**Finding the biaxial strain in the (001) plane that gives CaF2 (fluorite) a target maximum zone-centre phonon frequency without LO shift**

For CaF2 (fluorite), we search for the biaxial strain in the (001) plane that gives a maximum zone-centre phonon frequency without LO shift of 317.56 cm⁻¹ within 0.50 cm⁻¹, using PBE in GPAW. The data set contains runs at 0, +1.5, +3 and +4.5 % only.

The first run, at 0 %, gives 307.95 cm⁻¹. The search opens at the extreme setting, and the result falls short of the target. Settings on one side are all that is left, and the next run, at +1.5 %, yields 311.32 cm⁻¹. From a linear estimate through the last two points, the target lies near +4.3 %. We take +4.5 %, the nearest setting, and get 317.38 cm⁻¹. This value falls within the tolerance of the target, so the search ends here after three runs.